We search 10 crystals that contain thallium for a mean nearest-neighbour distance of 2.3997 Å, within 0.0400 Å. Each candidate needs its own calculation. These use r2SCAN in VASP.

The table below lists the candidates with their known mean atomic mass.

```
candidate             mean atomic mass (u)
LiTlC (half-Heusler)                    74
Mg10AlTl (C2)                           40
TlBr (Cmcm)                            142
TlI (CsCl type)                        166
Tl3GeF7 (P4/mbm)                        74
InTlSe2 (R3m)                          119
Tl4Se3S (Fmm2)                         136
TlCuSeS (Pmm2)                          95
Tl6Br5Cl (C2/m)                        138
LuYTl6 (P4/mmm)                        186
```

Earlier results for crystals that contain thallium show a trend. Those with a higher mean atomic mass mostly have a larger mean nearest-neighbour distance. We use this to choose the next candidate.

TlI is calculated first. Its mean nearest-neighbour distance is 3.6755 Å. Too high. We move to a lower mean atomic mass and choose LiTlC (74 u). The result is 2.4043 Å. The value agrees with 2.3997 Å within the tolerance. So this crystal is the one we wanted.